# Screening crystals that contain indium by volume per atom

Among 14 crystals that contain indium, the aim was to find one whose volume per atom is 27.706 Å³, give or take 0.900 Å³. Each candidate was calculated in turn with PBE, using CP2K.

Here are the candidates with their mean atomic mass, which we already know:

| candidate | structure | mean atomic mass (u) |
|---|---|---|
| AlInGeSnO6 | R3 | 42.9 |
| InBN2 | R3m | 38.4 |
| InBAs2 | R3m | 68.9 |
| In2SnTe2S2 | I-4m2 | 95.4 |
| AlIn3Bi2As2 | Cm | 117.4 |
| Sr2GaIn2Pb | P3m1 | 113.6 |
| AlIn3Sb2P2 | R3m | 84.6 |
| Ga3In2SbAs4 | R3m | 86.0 |
| YScInN3 | I4mm | 48.5 |
| GaInSb2 | R3m | 107.0 |
| InBSb2 | R3m | 92.3 |
| In5Sb4P | R3m | 109.2 |
| GaIn3AsP3 | Amm2 | 72.8 |
| InN | WC type | 64.4 |

Among crystals that contain indium, a higher mean atomic mass usually goes with a larger volume per atom, at least in earlier results. That steered which candidates I picked. For InN, the first candidate, the volume per atom came out as 13.763 Å³. That is too low, so the next candidate had a higher mean atomic mass: In5Sb4P, at 109.2 u. It gave 34.712 Å³. A linear estimate from the last two points suggests a mean atomic mass of roughly 94.2 u. The closest remaining candidate is In2SnTe2S2 at 95.4 u, which gave 28.765 Å³. Fitting a straight line to the last two results gives a mean atomic mass of 92.9 u or so for the target. Among the rest, InBSb2 is closest at 92.3 u, and its value came to 27.105 Å³. So this is the crystal in question, and the search ended after four runs.